Mean nearest-neighbour distance of ZrWSi2 (Pmmm) as a function of pressure

The aim was to find the pressure for which the mean nearest-neighbour distance of ZrWSi2 (Pmmm) equals 2.6303 Å within 0.0010 Å. All runs used r2SCAN in VASP 6.6.1. Calculations are available only at the following settings: 0, 3, 6 and 9 GPa.

We began at 6 GPa, which yields 2.6105 Å. Because pressure usually brings the atoms closer together, a value that is too low indicates on which side the target lies. The next run was therefore made at 0 GPa and yielded 2.6303 Å. The result is within the tolerance, so no further runs were required.